Calculations with r2SCAN in VASP 6.6.1 are used to find out at which pressure the minimum direct gap of TiWO5 (I4mm) equals 1.138 eV, within 0.010 eV. The structures were not relaxed with the same method: that step was done earlier with PBE. Only the following settings are available for runs: 0, 3, 6, 9 and 12 GPa.

A first calculation at 0 GPa yields 0.990 eV.

An initial calculation at the limit of the range gave a value below the target. Only settings in one direction are therefore left, and 6 GPa follows with 1.106 eV.

Drawing a straight line through the last two results, we expect the target near 7.7 GPa. We run at 9 GPa, the closest setting available, and obtain 1.168 eV.

Between 6 GPa and 9 GPa, which are adjacent settings, the result crosses the target of 1.138 eV. Neither of them is within the tolerance, however. Of the two, 9 GPa comes closest with 1.168 eV. Drawing a straight line between the two results, we would expect the target at about 7.5 GPa.